## Searching crystals that contain silicon for a target formation energy

The target is a formation energy of −1.84 eV/atom, within 0.08 eV/atom. There are 13 crystals that contain silicon to choose from. Candidates are calculated one by one, using PBEsol in VASP 6.6.1.

We start from known values. Earlier calculations give the mean nearest-neighbour distance of all candidates, listed here.

```
candidate          mean nearest-neighbour distance (Å)
Si4Ge11Sn (Pm)                                   2.415
Si2SnS5O (P1)                                    2.003
Zn2SiSnO6 (R-3)                                  1.923
HfSi5Ge3C3 (Pm)                                  2.048
CoNi2AuSi4 (Pm)                                  2.292
Zn4SiSnO8 (C2/m)                                 1.902
Ca3SiS (Imma)                                    2.745
LiSi2N3 (Cmc2_1)                                 1.773
W2SiSnO8 (Imm2)                                  1.871
AlCuSi2O6 (C2/c)                                 1.655
Ti3VSi8 (Pmm2)                                   2.478
In4Si3O12 (I-43d)                                1.751
Pt2Si (I4/mmm)                                   2.463
```

Among crystals that contain silicon, a larger mean nearest-neighbour distance mostly goes with a higher formation energy. Earlier results show this. We use it to pick the next candidate.

First comes Ca3SiS. Its result is −1.02 eV/atom. The result is above the target. A crystal with a smaller mean nearest-neighbour distance is needed. Si4Ge11Sn has a mean nearest-neighbour distance of 2.415 Å, and it gives 0.04 eV/atom. The result for Si4Ge11Sn moved away from the target. This goes against the rule of thumb. So the mean nearest-neighbour distance is not all that counts. The search goes on. We are above the target, so I chose AlCuSi2O6, which has a smaller mean nearest-neighbour distance (1.655 Å). The calculation gives −2.51 eV/atom. A linear estimate points to a mean nearest-neighbour distance of roughly 1.855 Å. Of the remaining crystals, W2SiSnO8 is closest, with 1.871 Å. The calculation gives −1.94 eV/atom. Draw a straight line through the last two results. It reaches the target near a mean nearest-neighbour distance of 1.909 Å. The closest remaining candidate is Zn4SiSnO8, with 1.902 Å. Its result is −1.79 eV/atom. The search ends here. This crystal is the one sought.